Finding the strain along [001] under uniaxial stress that gives TiVCo2Si2 (Pmc2_1) a chosen transverse strain

Calculations with PBE in VASP 6.6.1 are used to find out at which strain along [001] under uniaxial stress the transverse strain of TiVCo2Si2 (Pmc2_1) equals -0.3 %, within 0.1 %. Only the following settings are available for runs: -2.4, -1.2, +1.2 and +2.4 %.

At +2.4 %, the starting point, the result is -0.7 %. At this stage the value is too low. Physics helps with the next step: a crystal that is stretched in one direction usually shrinks across it. We therefore choose -1.2 %, which gives 0.3 %. If the value changes linearly, the target lies at about +1.0 %. So we take +1.2 %, the nearest setting, and find -0.3 %. Since this is within the tolerance, the search is finished after three runs.